### Which biaxial strain in the (0001) plane gives NbN (NiAs type) the wanted strain normal to the plane

For NbN (NiAs type), the biaxial strain in the (0001) plane is varied until the strain normal to the plane reaches 1.365 %, within 0.100 %. Each value comes from PBEsol in the unnamed code. The calculations can be run at -2.4, -1.2, +1.2 and +2.4 % and at no other settings.

Starting at +2.4 %, the result is −1.288 %. The value so far is too low. Since a crystal that is stretched in a plane usually gets thinner across it, the next setting is +1.2 %, which gives −0.643 %. A linear estimate from the last two points puts the target near −2.5 %. We run at −2.4 %, the closest setting, and get 1.340 %. This meets the target of 1.365 % within tolerance, and the search ends after three runs in total.